Finding the strain along [100] under uniaxial stress that gives HfTi2N3 (Immm) its wanted density

The task: find the strain along [100] under uniaxial stress that gives HfTi2N3 (Immm) a density of 8.531 g/cm³, within 0.010 g/cm³. We use PBE in VASP 6.6.1. Only the settings -2.4, -1.2, 0, +1.2 and +2.4 % are available for a run, and the search stays within them.

The first run, at 0 %, gives 8.427 g/cm³.

At this point the value is too low. The next run uses -2.4 %, because stretching a crystal usually lowers its density, and it gives 8.534 g/cm³.

This lies within the tolerance, so the search stops after two runs.